## On the biaxial strain in the (010) plane required for a chosen mean nearest-neighbour distance in MgPdF4 (Cmmm)

We determine the biaxial strain in the (010) plane at which the mean nearest-neighbour distance of MgPdF4 (Cmmm) reaches 2.070 Å to within 0.001 Å, using PW91 calculations in SIESTA. No settings other than -1, 0, +1 and +2 % were included in the calculations.

Starting at +2 %, we obtain 2.072 Å. The present value is too high. Because stretching a crystal usually moves its atoms apart, the appropriate next setting is +1 %, and this yields 2.070 Å. As this matches 2.070 Å within the tolerance, the procedure is complete after two runs.